Crystals that contain zinc: search by minimum direct gap

Among 13 crystals that contain zinc, we look for a minimum direct gap of 3.08 eV, within 0.10 eV. One candidate at a time, r2SCAN calculations in the unnamed plane-wave code give the minimum direct gap. The crystal structures used here are relaxed beforehand with PBEsol.

The following table gives the mean atomic mass, known in advance, for each candidate.

```
candidate,structure,mean atomic mass (u)
ZnHgTeSe,R3m,118.1
Zn4Se3S,R3m,66.3
ZnHgSeS,R3m,94.3
Mg5Zn3O8,R3m,27.9
Ba2Zn3As2O2,I4/mmm,72.5
Mg2Zn3S5,R3m,40.5
ZnPb6Te7,R-3m,157.3
Mg3ZnO4,R-3m,25.3
MgZn3O4,Cm,35.6
Zn2SeS,P-4m2,60.4
Zn3GaInO6,R3m,43.3
MgZn2CdS4,P3m1,49.5
MgZnSe2,P-4m2,61.9
```

Earlier results for crystals that contain zinc show that those with a higher mean atomic mass mostly have a smaller minimum direct gap. We use this to guide the choice. For Zn3GaInO6, the first candidate, we get 1.54 eV. This is too low, so we move to a crystal with a lower mean atomic mass: Mg3ZnO4, with 25.3 u. It gives 4.12 eV. Fitting a straight line to the last two results gives about 32.6 u for the mean atomic mass. The closest candidate left is MgZn3O4 (35.6 u), which yields 1.81 eV. A straight line through the last two results puts the target at a mean atomic mass of about 29.9 u. Of the crystals left, Mg5Zn3O8 comes nearest, with 27.9 u. It gives 3.10 eV. That makes this crystal the one we want, and we stop here.